The task is to find the biaxial strain in its plane at which MoO3 (single layer) has an effective electron mass of 0.62 mₑ, to within 0.01 mₑ. The answer is sought through PBE calculations in VASP 6.6.1. The settings open to calculation are restricted to -0.75, 0, +0.75 and +1.5 %.

Starting at 0 %, one obtains 0.68 mₑ. The result lies above the target. To learn which way to go, a second calculation is made at -0.75 %, giving 0.62 mₑ. The search concludes at -0.75 %, where the value of 0.62 mₑ satisfies the target of 0.62 mₑ, after two runs.